We want the mean nearest-neighbour distance of ZrZn4Sb2As2 (P4/mmm) to come to 2.643 Å, within 0.003 Å, by changing the biaxial strain in the (001) plane. Calculations with PBEsol in VASP show when it does. The choice is limited to -3, -1.5, 0, +1.5 and +3 %, the only settings at which runs can be made.

The search begins at 0 %, which gives 2.653 Å.
So far the result is too high. We know that stretching a crystal usually moves its atoms apart, so we move to −1.5 % and get 2.638 Å.
The target 2.643 Å falls between the results of the neighbouring settings −1.5 % and 0 %. Both are outside the tolerance, so no setting succeeds. The nearest is −1.5 % with 2.638 Å, and a line through both results crosses the target at roughly −1.0 %.